At which biaxial strain in the (010) plane does the mean nearest-neighbour distance of GeSn (Imm2) reach 2.6459 Å, give or take 0.0020 Å? Calculations with PBE in the unnamed code can answer that. The choice is limited to the settings that can actually be calculated, namely -1, 0, +1 and +2 %.

A first calculation at +2 % yields 2.6779 Å.

With the current value too high, we can use a simple physical fact. Stretching a crystal usually moves its atoms apart. Following this, the search moves to +1 % and obtains 2.6693 Å.

On a straight line through the last two points, the target sits at about −1.7 %. The closest setting available is −1 %, with a result of 2.6469 Å.

That is close enough, and the search ends.